To find out which share of Si replaced by W gives SiC (zinc blende) a mean nearest-neighbour distance of 1.932 Å, within 0.004 Å, we carry out a series of PET-OMat-S calculations in UPET. Calculations are available only at the following settings: 0, 25, 50, 75 and 100 %.

We begin at 100 % and obtain 2.036 Å. Starting at the limit of the range, the first run gave too high a value. The remaining settings all lie on one side of it. Of these, 75 % comes next. Its run gives 1.944 Å. Since the last step helped but fell short, we take a further step to 50 %, which gives 1.943 Å. Continuing in the same direction to 0 % gives 1.895 Å, as the previous step had not gone far enough. With the target enclosed by the results at 0 % and 50 %, we choose 25 % between them and obtain 1.933 Å. Since this agrees with 1.932 Å within the tolerance, the search is complete after five runs.